Searching crystals of space group P-62m for one with the wanted density

Among 15 crystals of space group P-62m, the aim was to find one whose density is 4.5 g/cm³, give or take 0.3 g/cm³. Each candidate was calculated in turn with PET-OMat-S, using UPET 0.3.1.

We already have the mean atomic mass for all of them, as listed here.

| candidate | mean atomic mass (u) |
|---|---|
| TiFeAs | 60 |
| MnCrNi2As2 | 62 |
| VFeGe | 60 |
| V3Ag2TeS6 | 57 |
| Y3CoO6 | 42 |
| LiMg10Pb | 38 |
| MgAuP | 84 |
| ScGaP | 49 |
| ScAuP | 91 |
| NbCoSi | 60 |
| Co2NiPdAs2 | 72 |
| NbReSi | 102 |
| HfGaCo | 102 |
| CaAs | 58 |
| Zr6TeSe5 | 89 |

Past results for crystals of space group P-62m show the mean atomic mass and density rising together for the most part, with a higher mean atomic mass generally meaning a higher density. That shaped the order of the search.

Y3CoO6 was calculated first and gave a density of 4.1 g/cm³.

Too low, so I moved to a crystal with a higher mean atomic mass, namely V3Ag2TeS6 (57 u), which gave 5.3 g/cm³.

A linear estimate based on the last two runs points to a mean atomic mass of about 47 u, so I took ScGaP, whose mean atomic mass of 49 u is the nearest remaining. It gave 4.6 g/cm³.

So this is the crystal in question, and the search ended after three runs.